This section searches for the strain along [0001] under uniaxial stress that brings the minimum direct gap of InP (wurtzite) to 0.848 eV, within 0.020 eV. All runs use r2SCAN in the unnamed code. The calculations are possible at 0, +1.5, +3 and +4.5 % and at no other setting.

The search starts at 0 %, where the result is 1.098 eV. I start at one end of the range, and the result is too high. This leaves settings on one side only. With +1.5 %, the value becomes 0.974 eV. The last two runs suggest, by a straight line, that the target lies at about +3.0 %. We therefore run at +3 %, the closest available choice, and get 0.838 eV. The result falls within the tolerance, so no further run is needed.